The aim is to find the biaxial strain in its plane that brings the electron affinity of Ge2TeSe (single layer) to 3.49 eV, to within 0.02 eV. Each run is a calculation with HSE06@PBE in GPAW. The calculations start from structures that had already been relaxed with r2SCAN+rVV10. Calculations are available only at 0, +1.5, +3 and +6 %.

At 0 %, the first calculation gives 3.36 eV. The search began at the end of the range of settings, where the result came out too low. This leaves settings on one side only. With +1.5 % the calculation gives 3.48 eV. This meets the target of 3.49 eV within the tolerance, which ends the search.